Among 9 crystals of space group R-3m, one with a volume per atom of 9.44 Å³, within 0.40 Å³, is sought. Calculations use CHGNet 0.3.0 in the chgnet package, for one candidate at a time. Each candidate is listed below with its known mean atomic mass.

```
candidate  mean atomic mass (u)
Hf2Ti3N5                  57.06
Zr3HfO8                   48.35
CoPd                      82.68
PtRh                     149.00
AlCuO2                    30.63
Zr3HfSe8                  90.33
Ti2CN                     30.44
Zr3HfS8                   59.05
ZrWN2                     75.77
```

Earlier results for crystals of space group R-3m show that those with a higher mean atomic mass mostly have a larger volume per atom. This guides the choice of candidate.

For ZrWN2, the first candidate, the volume per atom is 11.37 Å³. The value exceeds the target. A lower mean atomic mass is called for. Hf2Ti3N5 has 57.06 u and gives 10.45 Å³. By a straight line through the last two results, the target needs a mean atomic mass of about 36.52 u. We pick AlCuO2, whose mean atomic mass of 30.63 u is closest. It gives 9.47 Å³. This is the crystal that was looked for. The search took three runs.